This section looks among 10 crystals that contain aluminium for one whose band gap lies within 0.05 eV of 2.53 eV. Each candidate was calculated in turn with PBE0@PBE in GPAW 26.7.0. The geometry of each crystal comes from a prior relaxation with r2SCAN. For all candidates the mean atomic mass is known beforehand, as shown here.

| candidate | structure | mean atomic mass (u) |
|---|---|---|
| AlIn3As2P2 | Fmm2 | 73 |
| AlGaIn2S6 | R3 | 52 |
| MgAl2C2 | P-3m1 | 20 |
| Al4GaSb5 | Imm2 | 79 |
| AlPO4 | P3_121 | 20 |
| AlAs | wurtzite | 51 |
| Al3InAs4 | Pm | 62 |
| Al2In3Sb5 | Imm2 | 101 |
| AlIn2N3 | I-4m2 | 50 |
| AlIn3As2P2 | Amm2 | 73 |

Earlier results for crystals that contain aluminium show that those with a higher mean atomic mass mostly have a smaller band gap, and I used this to guide the choice.

A first calculation for AlPO4 gave 8.51 eV. To bring the value down, I chose Al2In3Sb5, whose mean atomic mass is higher at 101 u. Its result was 1.42 eV. From the last two results, a linear estimate pointed to a mean atomic mass of about 88 u. Among the remaining candidates, Al4GaSb5 was closest, with 79 u, and its result was 2.12 eV. I estimated the required mean atomic mass at about 66 u with a straight line through the last two points. Al3InAs4, at 62 u, was the closest match left and gave 2.52 eV. This crystal is the one that was sought, and the search ended after four runs.